# Biaxial strain in the (10-10) plane as a control parameter for the volume per atom of GaIn2Sb3 (P3m1)

Calculations with PBEsol in VASP 6.6.1 are used to locate the biaxial strain in the (10-10) plane at which GaIn2Sb3 (P3m1) has a volume per atom of 33.92 Å³, within 0.09 Å³. Calculations are available only at 0, +1.5, +3 and +4.5 %.

The initial run is made at 0 % and gives 32.63 Å³. So far the value is too low. It is known that stretching a crystal usually gives it more volume. The next run accordingly used +1.5 % and obtained 33.25 Å³.

A linear estimate from the last two runs places the target near +3.1 %. The closest setting that can be used is +3 %, and it yields 33.88 Å³. At +3 %, the value is 33.88 Å³, within the tolerance of the target. This completes the search after three runs.